This search targets a band gap of 1.031 eV (within 0.006 eV) for ZnCdHgS3 (P3m1), varying the biaxial strain in the (0001) plane. All runs use G0W0@PBE in VASP. Structural relaxation was done separately, with PBEsol. Runs can be performed at -3.6, -2.4, -1.2 and 0 %, but not at any intermediate setting.

Our first run is at -3.6 % and gives 0.931 eV.

Starting from an extreme setting, the first result came out too low. This leaves the settings on one side only, and the next run, with -1.2 %, yields 1.034 eV.

This matches the target of 1.031 eV within the tolerance, so the search ends.

Between the calculated points, a value of exactly 1.031 eV corresponds to about -1.27 %.